### Search for a specified elastic constant C13 among crystals of space group P-6m2

The task is to identify which of 12 crystals of space group P-6m2 has an elastic constant C13 of 33.81 GPa, within 5.00 GPa. The elastic constant C13 is calculated for one candidate at a time with PBEsol in VASP.

For each candidate, the volume per atom is already known from previous calculations and is listed below.

```
candidate   volume per atom (Å³)
Ta4NbP5                   15.509
CsZnP                     27.331
Mg5HgO6                   12.383
TaNb2CN2                  10.841
CsCdCO3F                  15.573
Sn2SbBr                   30.788
La2Be3As4                 23.625
RbSr2AsBr2                34.375
CaZnO2                    13.793
Ti4AlSiN2                 12.457
Na2Be2SbAs                20.733
KZrPBr2                   30.838
```

Earlier results for crystals of space group P-6m2 show that those with a larger volume per atom mostly have a lower elastic constant C13. This guides the choice of the next candidate.

The initial candidate is KZrPBr2, which gives 15.79 GPa.

Since the result falls short of the target, the next candidate should have a smaller volume per atom. This is Sn2SbBr (30.788 Å³), which gives 32.08 GPa.

This crystal meets the target of 33.81 GPa within the tolerance and is the one sought.